For LiAl (Fd-3m), the pressure is sought at which the density comes to 1.93 g/cm³ (within 0.01 g/cm³). The runs use PBEsol in SIESTA 5.4.2. Only the settings 0, 2.5, 5 and 7.5 GPa are available for runs.

The search starts at 0 GPa, which gives 1.77 g/cm³. So far the value is too low, and pressure raises the density. Hence the next run uses 2.5 GPa. Result: 1.85 g/cm³. A straight line through the last two runs reaches the target at about 5.0 GPa. The nearest available setting is 5 GPa, which gives 1.92 g/cm³. That is within the tolerance. The search stops here, after three runs.